Which of the crystals that contain oxygen has the volume per atom we need

The question was which of these 14 crystals that contain oxygen reaches a volume per atom of 26.6 Å³, give or take 0.8 Å³. I worked through them one by one with PBE in the unnamed plane-wave code. I already had the mean atomic mass for all of them:

| candidate | mean atomic mass (u) |
|---|---|
| MgZn3O4 (Cmmm) | 35.56 |
| Ga2O3 (Cmcm) | 37.49 |
| Na5ZrO2 (P-3m1) | 29.77 |
| Na3Ti2O (P6/mmm) | 30.12 |
| TeO2 (P4_12_12) | 53.20 |
| MgO (CsCl type) | 20.15 |
| NiO5 (Cmmm) | 23.11 |
| In2O (I4/mmm) | 81.88 |
| Be4Cd4Te5O3 (P1) | 73.23 |
| VO3 (I4/mmm) | 24.73 |
| MgW2Br4O4 (Pm) | 70.51 |
| K3TaO3 (P4mm) | 49.46 |
| MgO5 (P4/mmm) | 17.38 |
| SiO2 (P4_32_12) | 20.03 |

The choice was guided by earlier results on crystals that contain oxygen: those with a higher mean atomic mass mostly also have a larger volume per atom.

The first crystal I calculated was MgW2Br4O4, which gave 22.8 Å³.

As the last result was too low, the search moved to a higher mean atomic mass and took In2O (81.88 u), giving 27.0 Å³.

So this is the crystal I was looking for, and I stopped after two runs.